Using PBEsol in VASP 6.6.1, we search for the thickness of a film with (11-20) faces that gives Zn4Se3S (R3m) an electron affinity of 3.727 eV, within 0.004 eV. At settings other than 3.9, 5.9, 7.9 and 9.8 Å, no runs could be done.

The search begins at 3.9 Å, and the result there is 3.311 eV.

With the first run at the limit of the range and its value too low, only the settings on the far side were left to try. 5.9 Å came next and gave 3.725 eV. This is within the tolerance, so the search ended after two runs.